Tuning of the lattice parameter c of SnPBr (P3m1) by pressure

For SnPBr (P3m1), the pressure giving a lattice parameter c of 5.92 Å within 0.01 Å is located with r2SCAN+rVV10 calculations in VASP. Results can be obtained at 0, 0.5, 1 and 2 GPa and at no intermediate or additional settings.

The first run, at 1 GPa, gives 6.03 Å. It is known that pressure usually shortens the lattice parameters. With the current value too high, 2 GPa was therefore chosen next, and 5.92 Å was obtained. Since the target is reached within the tolerance, the search is complete.